The question addressed here is at which strain along [11-20] under uniaxial stress the mean nearest-neighbour distance of Si6C (R3m) reaches 2.1525 Å, within 0.0006 Å, and calculations with UPET at the PET-OMat-S level are used to answer it. It should be kept in mind that the available settings are limited to -2.25, -1.5, -0.75 and 0 %.

At 0 %, the initial calculation yields 2.1648 Å. The result so far was too high, and since stretching a crystal usually moves its atoms apart, the next run used -1.5 %, which gave 2.1564 Å. A linear estimate based on the two latest runs gives roughly -2.20 %, and the calculation at the closest available setting, -2.25 %, returns 2.1524 Å. This lies within the tolerance, and the search ended there.